Calculations with r2SCAN+D3(BJ)-ATM+SOC in the unnamed code serve to determine the biaxial strain in the (0001) plane at which Li2ZrTeO6 (R3) reaches a volume per atom of 10.520 Å³, within 0.020 Å³. The accessible settings are limited to -1.6, -0.8, 0, +0.8 and +1.6 %, and no intermediate values can be run.

The search starts at 0 %, which gives 10.618 Å³.

So far the result is too high, and stretching a crystal usually gives it more volume. This points to -0.8 % as the next setting, which yields 10.510 Å³.

The search is complete, since this value is within the tolerance.

For exactly 10.520 Å³, interpolation between runs gives about -0.726 %.